Target: a maximum gap near the Fermi level of 0.240 eV, tolerance 0.050 eV, among 14 germanium-doped crystals. The calculations use PBEsol in GPAW and treat one candidate at a time.

The distance to the site's neighbours of each candidate is known from earlier calculations and appears below.

| candidate | crystal structure | defect | mean distance to neighbours (Å) |
|---|---|---|---|
| Al5As3P2 | I-4m2 | Ge-doped, cell of 30 atoms | 2.50 |
| In2CdS4 | Ama2 | Ge-doped, cell of 28 atoms | 2.39 |
| AlIn2AsP2 | I-4m2 | Ge-doped, cell of 30 atoms | 2.57 |
| AlIn2SbP2 | Imm2 | Ge-doped, cell of 30 atoms | 2.54 |
| Li7VAs4 | C2/c | Ge-doped, cell of 24 atoms | 2.64 |
| SnBiSbSe4 | – | Ge-doped, sheet, cell of 28 atoms | 2.82 |
| AlBN2 | Pmc2_1 | Ge-doped, cell of 32 atoms | 1.95 |
| GaAlAs2 | Cm | Ge-doped, cell of 24 atoms | 2.46 |
| AlCuTe2 | I-42d | Ge-doped, cell of 32 atoms | 2.74 |
| In2O3 | R-3c | Ge-doped, cell of 30 atoms | 1.98 |
| Al2Ga5As7 | R3m | Ge-doped, cell of 42 atoms | 2.50 |
| Al3NO3 | R-3m | Ge-doped, cell of 28 atoms | 2.27 |
| AlAs | I-4m2 | Ge-doped, −1% biaxial strain in the (001) plane, cell of 54 atoms | 2.45 |
| AlP | wurtzite | Ge-doped, cell of 36 atoms | 2.45 |

Earlier results on germanium-doped crystals guide the selection. Where the distance to the site's neighbours is larger, the maximum gap near the Fermi level is mostly smaller.

We start with Ge-doped AlAs. Its maximum gap near the Fermi level comes out as 1.017 eV. That is too high, so the next candidate has a larger distance to the site's neighbours: Ge-doped SnBiSbSe4, at 2.82 Å. It gives 0.245 eV. The value falls within the tolerance, which makes this the crystal the search looks for.